The task is to find which of 16 films that contain aluminium has an electron affinity of 3.75 eV, within 0.10 eV. The electron affinity is calculated for one candidate at a time with PBE0@PBE in GPAW. All calculations start from geometries relaxed with PBEsol. For each candidate, the band gap is available from earlier work and is summarised here.

\begin{tabular}{lrrr}
\hline
candidate & crystal structure & film & band gap (eV) \\
\hline
Al2GaP2N(100) & Imm2 & 7.2 Å & 2.240 \\
AlSb(10-10) & wurtzite & 3.8 Å & 3.245 \\
Al2SbAs(11-20) & P3m1 & 4.2 Å & 3.015 \\
Li3Al2GaO6(100) & C2/m & 4.3 Å & 4.665 \\
Al2O3(0001) & R-3c & 13.0 Å & 7.345 \\
Al2S3(0001) & R-3c & 8.2 Å & 4.090 \\
InAlN2(110) & I-42d & 8.3 Å & 2.706 \\
GaAlN2(11-20) & R3m & 6.3 Å & 3.981 \\
AlIn4SbP4(100) & I-4 & 18.7 Å & 2.233 \\
Al2In2As3P(010) & Cm & 4.1 Å & 3.098 \\
AlBN2(100) & Pmn2\_1 & 4.2 Å & 4.247 \\
Al2GaIn3N6(010) & Cm & 5.0 Å & 2.262 \\
Al2GaAs2P(11-20) & P3m1 & 4.0 Å & 3.294 \\
Al6Sb3AsP2(010) & Cm & 18.6 Å & 1.584 \\
Al3GaO6(11-20) & R-3 & 7.3 Å & 5.570 \\
AlInS3(11-20) & R3c & 12.6 Å & 2.729 \\
\hline
\end{tabular}

In earlier work on films that contain aluminium, crystals with a larger band gap have mostly shown a smaller electron affinity. The next candidate is chosen with this in mind.

First, Al3GaO6(11-20) was calculated, giving 3.44 eV. Too low. Following the rule of thumb, Li3Al2GaO6(100) was chosen next for its smaller band gap of 4.665 eV, and it gave 1.58 eV. The result for Li3Al2GaO6(100) moved away from the target, contrary to the rule of thumb. The band gap is evidently not the sole factor. The search continues. As the value is too low, the search moved to a smaller band gap, choosing Al6Sb3AsP2(010) (1.584 eV). The calculation gave 3.83 eV. This identifies the crystal in question, and no further candidates were examined.